**Candidate search for a specified band gap among crystals that contain thallium**

Among 11 crystals that contain thallium, a crystal with a band gap of 1.512 eV, within 0.200 eV, was sought. Candidates were calculated one after another using HSE06@PBE in GPAW 26.7.0. All structures used here had been relaxed beforehand with PBEsol. Each candidate is listed below with its mean atomic mass, which was known before the search.

| candidate | structure | mean atomic mass (u) |
|---|---|---|
| Cs2Tl2BrCl5 | I4mm | 93.2 |
| NaGa2TlTe4 | I422 | 109.7 |
| NaTlCl2 | P4/mmm | 74.6 |
| Zr2GaTlO6 | Amm2 | 55.3 |
| Tl2Ge2I3Br3 | Cm | 117.4 |
| Tl3SbS3 | R3m | 118.7 |
| CaGaTlN2 | Cm | 68.4 |
| TlAgGeF6 | F-43m | 55.4 |
| NaTl2RhF6 | Fm-3m | 64.9 |
| Cs3TlCl6 | Fm-3m | 81.6 |
| KAl2TlF8 | Cmmm | 37.5 |

Among crystals that contain thallium, a higher mean atomic mass had mostly gone with a smaller band gap in earlier results, and the choice was guided by this.

The first calculation, for NaTlCl2, gave 3.640 eV. The result was above the target, so the next candidate had a higher mean atomic mass. This was NaGa2TlTe4 (109.7 u), which gave 1.411 eV. This crystal met the tolerance, and the search ended with it. In total, two runs were made.